We had 12 crystals of space group Pm that contain platinum and wanted one with a Young's modulus of 139.1 GPa, give or take 2.0 GPa. Each candidate took its own EAM calculation in LAMMPS, one after the other. From earlier calculations we already had the mean nearest-neighbour distance of each candidate, listed below.

| candidate | mean nearest-neighbour distance (Å) |
|---|---|
| CoNiPdPt | 2.60 |
| Fe4CoNi4Pt | 2.50 |
| Fe2Ni8PdPt | 2.47 |
| FeCoNiPt | 2.50 |
| Fe2Co3Ni6Pt | 2.48 |
| Cu3AgPt2 | 2.62 |
| Fe5Ni4Pt3 | 2.53 |
| FeCoNi8PdPt | 2.47 |
| Co10NiPt5 | 2.51 |
| Fe3Co3Ni3Pd2Pt | 2.52 |
| Fe6Co2Ni3Pt | 2.50 |
| Fe3Co3Ni3PdPt2 | 2.50 |

We relied on a trend from earlier results for crystals of space group Pm that contain platinum: a larger mean nearest-neighbour distance mostly came with a lower Young's modulus.

First up was Fe2Co3Ni6Pt. Its Young's modulus was 175.6 GPa.

That was too high, so the next crystal had a larger mean nearest-neighbour distance. It was Fe5Ni4Pt3, with 2.53 Å, and it gave 126.5 GPa.

A straight line through the last two results put the target at a mean nearest-neighbour distance of about 2.52 Å. Of the crystals left, Fe3Co3Ni3Pd2Pt came nearest, with 2.52 Å, and it gave 138.5 GPa.

So this crystal was the one, and the search ended.